# Tuning the volume per atom of Hf2TiPb3O9 (P4/mmm) by pressure

The question is which pressure brings the volume per atom of Hf2TiPb3O9 (P4/mmm) to 12.899 Å³, within 0.040 Å³. It is answered by PBE calculations carried out with CP2K 2026.2. Runs are available at 0, 4, 8 and 12 GPa and at no intermediate or further settings.

A first run at 0 GPa results in 13.724 Å³. It is known that pressure lowers the volume per atom. With the current value too high, this points to 4 GPa as the next setting. The run gave 13.412 Å³. From the last two runs, a linear estimate gives roughly 10.6 GPa. The next run is therefore at 12 GPa, the nearest possible setting, and gives 12.884 Å³. Since this is close enough to 12.899 Å³, the search is complete.